Using rev-vdW-DF2 in VASP, we search for the pressure that gives BN (P6_3/mmc) a lattice parameter c of 6.16 Å, within a tolerance of 0.03 Å. Only the settings 0, 1.5, 3 and 6 GPa can actually be computed here.

A first run at 6 GPa comes out at 5.94 Å.

So far the result is too low. We know that pressure usually shortens the lattice parameters. That points us to 3 GPa, and this run gives 6.17 Å.

This is within the tolerance, and no further runs are needed.

If we interpolate between the runs, the value hits 6.16 Å exactly at roughly 3.13 GPa.